## Searching among crystals of three elements for a target transverse speed of sound

The question is which of 17 crystals of three elements reaches a transverse speed of sound of 1.66 km/s, to within 0.10 km/s. Each candidate is calculated in turn using r2SCAN in VASP.

The volume per atom of each candidate is known from earlier calculations and is listed in the table below.

```
candidate,structure,volume per atom (Å³)
TlCuS2,P-4m2,22.3
Ca3SiO,Pm-3m,20.9
MgHgSe2,P-4m2,27.8
Ga5InAs6,P3m1,23.7
AlB3N4,Amm2,7.0
Ta2WB6,R-3m,9.0
PtSnO4,P2/m,11.6
CdSiO3,R-3c,9.2
GaInBi2,P-4m2,35.3
BaAlSi,P-6m2,27.8
ZrSiSe4,I4_1/amd,25.0
CaSnO3,cubic perovskite,13.0
SrZrO3,P4/mbm,14.0
RbClO3,R3m,17.1
Ba5Se4S,Immm,36.0
Ca3SiSe,Imma,31.1
TaNbSi2,P4/mmm,16.9
```

The next candidate was chosen using a trend from earlier results for crystals of three elements: a larger volume per atom mostly goes with a lower transverse speed of sound. CaSnO3 is calculated first, with a result of 4.26 km/s. The result is above the target, so we choose a crystal with a larger volume per atom, namely MgHgSe2 (27.8 Å³). It gives 1.65 km/s. This crystal is therefore the one the search was looking for.